**Density of Fe2Ni3 (P-3m1) as a function of biaxial strain in the (0001) plane**

For Fe2Ni3 (P-3m1), we look for the biaxial strain in the (0001) plane that gives a density of 8.6 g/cm³ within 0.1 g/cm³. The density is calculated with PET-OMat-S, using UPET. Only the following settings can be used in a run: -4.5, -3, -1.5 and 0 %.

We start at −1.5 %. The result is 8.9 g/cm³. At this point the result is too high. It is known that stretching a crystal usually lowers its density. Applying this, the next setting is 0 %, and the run gives 8.6 g/cm³. This result is within the tolerance, and the search ends after two runs.